### Finding a crystal with a chosen mean nearest-neighbour distance among crystals that contain platinum

The goal is a mean nearest-neighbour distance of 2.0913 Å, within 0.0300 Å, found among 12 crystals that contain platinum. The mean nearest-neighbour distance of each candidate is calculated in turn with WC in SIESTA 5.4.2.

For guidance, here is the known mean atomic mass of each candidate.

```
candidate	structure	mean atomic mass (u)
Pd2Pt	Cmmm	136.0
PtS	P4_2/mmc	113.6
Pt7Si4	P-6m2	134.4
NiPtSiGe	Pm	88.6
Ni2Pt2SiGe	P4mm	101.4
PtBi2	Pa-3	204.3
Pt4Pb7Sb	R3	196.0
SrCaPt3O8	R3m	64.7
FePt3	Cu3Au type	160.3
Sr2Pt3O8	R-3m	68.3
PtSi	I-4m2	111.6
PdPt	P4/mmm	150.8
```

In earlier results for crystals that contain platinum, the mean nearest-neighbour distance was mostly larger where the mean atomic mass was higher. This helps decide which candidate to try.

The search opens with FePt3, whose mean nearest-neighbour distance is 2.7342 Å.

That is above the target. A crystal with a lower mean atomic mass should help, so SrCaPt3O8 (64.7 u) is next, giving 2.0780 Å.

Found it after two runs. The search ends.